### Target ionisation energy among films with (100) faces

The aim is to find, among 16 films with (100) faces, one with an ionisation energy of 4.482 eV (tolerance 0.200 eV). Candidates are calculated one by one using LAK in VASP 6.6.1. The calculations use structures previously relaxed with a different method, PBE. Previous calculations supply the band gap of each candidate, shown in the table that follows.

| candidate | crystal structure | film | band gap (eV) |
|---|---|---|---|
| AlB2N3(100) | Imm2 | 4.1 Å | 1.795 |
| MgSiO3(100) | C2/m | 18.8 Å | 5.261 |
| BaS2(100) | Cmmm | 8.6 Å | 1.390 |
| Al3PN2(100) | Imm2 | 10.0 Å | 2.402 |
| Pb6SeS5(100) | C2/m | 19.2 Å | 0.845 |
| Li4AgCl5(100) | I4/mmm | 7.5 Å | 3.718 |
| Y2Si3N4O3(100) | P-42_1m | 11.5 Å | 2.055 |
| MgSiN2(100) | Pna2_1 | 13.3 Å | 2.593 |
| Pb3TeSe2(100) | Immm | 4.5 Å | 1.328 |
| Cd3TeSeS(100) | Imm2 | 8.9 Å | 1.585 |
| In3AsP2(100) | I-4m2 | 8.5 Å | 1.551 |
| Zn3Cd2TeSe4(100) | Imm2 | 6.3 Å | 1.961 |
| ZnSb(100) | Pbca | 9.4 Å | 1.123 |
| GeO2(100) | rutile | 11.2 Å | 2.655 |
| In3Sb2As(100) | I-4m2 | 9.2 Å | 0.903 |
| SiGeO4(100) | C2 | 4.2 Å | 4.937 |

Earlier work on films with (100) faces suggests that their band gaps and ionisation energies mostly rise together, a larger band gap going with a higher ionisation energy. That guided the selection here.

A first calculation for MgSiN2(100) returns 4.984 eV. To bring the value down, a candidate with a smaller band gap is needed. Y2Si3N4O3(100), whose band gap is 2.055 eV, gives 4.720 eV. On a linear estimate the target corresponds to a band gap of about 1.570 eV. Among those left, Cd3TeSeS(100) lies closest with 1.585 eV. Its result is 5.670 eV. The rule of thumb fails for Cd3TeSeS(100): its result is further from the target than before. Band gap therefore cannot be the only factor, and the search continues. With the result too high, the next choice is Pb6SeS5(100), which has a smaller band gap (0.845 eV). The calculation gives 4.562 eV. The result for Pb6SeS5(100), 4.562 eV, satisfies the target, and the search ends after four runs.